Using revPBE in SIESTA, we search for the biaxial strain in the (001) plane at which the density of ZnAl2O4 (spinel) equals 4.38 g/cm³ to within 0.01 g/cm³. In answering this, we are restricted to the settings at which a run can be made, namely -3, -1.5, 0, +1.5 and +3 %.

At -1.5 %, the first calculation gives a value of 4.45 g/cm³.

So far the result is too high. Physics tells us that stretching a crystal usually lowers its density, and following that hint we move to 0 %, where the value comes out at 4.38 g/cm³.

The result therefore lies close enough to the target of 4.38 g/cm³, and we stop after two runs.